The question here is which strain along [111] under uniaxial stress brings the density of HfN (rock salt) to 13.757 g/cm³, within 0.010 g/cm³. We answer it with MACE-MPA-0 calculations in MACE 0.3.16. The choice is limited to the settings that can actually be calculated, namely -1.2, 0, +1.2 and +2.4 %.

At 0 %, the first calculation comes out at 13.721 g/cm³. The value so far is too low. Since stretching a crystal usually lowers its density, the next setting to try is −1.2 %, which gives 13.777 g/cm³. The search ends without a match. Settings −1.2 % and 0 % sit next to each other and bracket the target of 13.757 g/cm³, but both results miss it by more than the tolerance. Of the two, −1.2 % comes closer, with 13.777 g/cm³. Drawing a straight line between them puts the target at roughly −0.8 %.